# Tuning PbS (rock salt) to a chosen minimum direct gap by varying the biaxial strain in the (001) plane

For PbS (rock salt), we look for the biaxial strain in the (001) plane at which the minimum direct gap comes to 0.524 eV within 0.006 eV. All runs use PBE and are done in GPAW. Runs can be done at 0, +1, +2 and +3 %, but not at any setting in between or beyond.

The search begins at 0 %, with a result of 0.432 eV. The first run used the setting at one end of the range, and its value came out too low. That leaves only settings on one side, so the next run uses +2 %. It gives 0.527 eV. That is close enough to the target of 0.524 eV, so the search ends after two runs. If we interpolate between the runs, the value of exactly 0.524 eV falls at about +1.94 %.